Density of TaNbCN (Pmm2) as a function of strain along [010] under uniaxial stress

For TaNbCN (Pmm2), the strain along [010] under uniaxial stress is sought at which the density equals 10.99 g/cm³ to within 0.01 g/cm³. Each run uses r2SCAN in VASP 6.6.1. Calculations are available only at 0, +1, +2 and +3 %.

We start at 0 %, which gives 11.15 g/cm³. Given that stretching a crystal usually lowers its density and that the present value is too high, the next run uses +2 %. Its result is 11.03 g/cm³. From a linear estimate through the last two points, the target lies at about +2.7 %. The run at the nearest available setting, +3 %, gives 10.97 g/cm³. The search ends without a match. Settings +2 % and +3 % are neighbours and bracket 10.99 g/cm³, yet both results fall outside the tolerance. The nearest result is 10.97 g/cm³, from +3 %, and a straight line between the two gives the target at roughly +2.7 %.